Calculations with AM05 in Quantum ESPRESSO are used to track down the strain along [110] under uniaxial stress at which the band gap of AlAs (zinc blende) comes to 1.40 eV, allowing a margin of 0.02 eV. Because runs can only be performed at -3.6, -2.4, -1.2 and 0 %, the question comes down to choosing among these settings.

Starting at -1.2 %, the calculation returns 1.30 eV.

Since the value is too low and the direction is not yet known, a second run is made at 0 %. It yields 1.41 eV. At 0 %, with 1.41 eV, the target is reached after two runs.